### Setting the density of states near the Fermi level of MgB2 (P6/mmm) through the thickness of a film with (10-11) faces

This section finds the thickness of a film with (10-11) faces that gives MgB2 (P6/mmm) a density of states near the Fermi level of 0.229 states/eV per atom. The tolerance is 0.002 states/eV per atom. r2SCAN+rVV10 calculations in the unnamed code are used. Runs are possible only at 6.3, 8.5, 10.6 and 12.7 Å.

The search begins at 6.3 Å, which gives 0.355 states/eV per atom. The first run used a setting at one end of the range. Its result was too high. Only settings on one side remain, so the next run uses 8.5 Å. It gives 0.236 states/eV per atom. The direction was right, the step too short. We continue to 12.7 Å and get 0.224 states/eV per atom. The target lies between the results at 8.5 Å and 12.7 Å. The next run is at 10.6 Å, between the two. It gives 0.229 states/eV per atom. This value is within the tolerance of the target. The search took four runs in total.